Target: a density of 7.77 g/cm³ for La2ZnNiSb4 (P-4m2), within 0.04 g/cm³. Setting varied: pressure. Method: PBEsol in VASP. The data set covers 0, 2, 4 and 8 GPa and no other settings.

The first run, at 0 GPa, gives 7.66 g/cm³. The value so far is too low. Since pressure raises the density, the next run uses 2 GPa. It gives 7.86 g/cm³. No available setting works. 0 GPa gives a result on one side of 7.77 g/cm³ and 2 GPa on the other. They are neighbours. Both miss the tolerance. The nearest result is 7.86 g/cm³, from 2 GPa. Interpolating between the two gives about 1.1 GPa.